Which share of La replaced by Y gives La2Zr2O7 (Fd-3m) the wanted mean nearest-neighbour distance

For La2Zr2O7 (Fd-3m), we look for the share of La replaced by Y at which the mean nearest-neighbour distance equals 2.1431 Å to within 0.0020 Å. Each run uses PBE in Quantum ESPRESSO 7.5. Only the settings 0, 25, 50, 75 and 100 % can be computed, and the search is restricted to them.

Starting from 50 %, the calculation returns 2.1547 Å. The first value is too high, and one point gives no direction. The run at 0 % returns 2.1797 Å. A straight line through the last two runs reaches the target at about 73 %. The nearest available setting is 75 %, which gives 2.1498 Å. A linear estimate from the last two runs puts the target near 92 %. We run at 100 %, the closest available setting, and obtain 2.1442 Å. With 2.1442 Å at 100 %, the target of 2.1431 Å is met after four runs.